Using SIESTA 5.4.2 at the PBE level, we search for the pressure that brings the band gap of Sc2AlGaO6 (R3) to 4.951 eV within 0.006 eV. Before the present calculations, each structure was relaxed with PBEsol. Runs are available at 0, 2.5, 5, 7.5 and 10 GPa and at no intermediate values.

At 0 GPa, the initial calculation yields 4.825 eV. Starting from the outermost setting produced a result that was too low. This leaves one side of the range, and 5 GPa is tried next, giving 4.939 eV. Further along, at 7.5 GPa, the result is 4.955 eV. This lies within the tolerance of the target, so the search ends after three runs. Between the runs, interpolation puts exactly 4.951 eV at approximately 6.87 GPa.

For reference, each run is given below in chronological order.

| pressure (GPa) | band gap (eV) |
|---|---|
| 0 | 4.825 |
| 5 | 4.939 |
| 7.5 | 4.955 |